This section searches 12 crystals that contain tellurium for one with a transverse speed of sound of 1.01 km/s within 0.10 km/s. Each candidate's transverse speed of sound is calculated in turn with CHGNet 0.3.0, using the chgnet package.

The candidates and their mean nearest-neighbour distance, as obtained in earlier calculations, are tabulated below.

| candidate | mean nearest-neighbour distance (Å) |
|---|---|
| ZnTeO4 (P2/c) | 1.946 |
| Pb4TeSe3 (Pm-3m) | 3.150 |
| MgZnTe2O8 (P2) | 1.944 |
| CdTe (zinc blende) | 2.873 |
| LiInTe2 (I-42d) | 2.781 |
| MoTe2O9 (Cmmm) | 1.929 |
| Bi2TeO2 (I4/mmm) | 2.580 |
| PbTe (rock salt) | 3.287 |
| Li2TiTeO6 (Pmm2) | 1.885 |
| Rb2Te (antifluorite) | 3.726 |
| Sr3FeTeO7 (I4mm) | 2.139 |
| PtTeS (F-43m) | 2.522 |

Among crystals that contain tellurium, a larger mean nearest-neighbour distance has mostly gone with a lower transverse speed of sound in earlier results. This trend is used to choose which candidate to try.

1. Starting with CdTe gives a transverse speed of sound of 0.65 km/s.
2. With the value below the target, a candidate with a smaller mean nearest-neighbour distance is needed, and LiInTe2 (2.781 Å) gives 0.62 km/s.
3. The result for LiInTe2 moved away from the target, against the rule of thumb, so the mean nearest-neighbour distance is evidently not the only factor. The search continues. Since the result is below the target, PtTeS is chosen next for its smaller mean nearest-neighbour distance of 2.522 Å. Its result is 1.14 km/s.
4. Drawing a straight line through the two latest results gives a mean nearest-neighbour distance of about 2.587 Å. Bi2TeO2, with 2.580 Å, is the nearest of those remaining and gives 0.92 km/s.

This meets the target of 1.01 km/s to within tolerance, and the search among the crystals ends.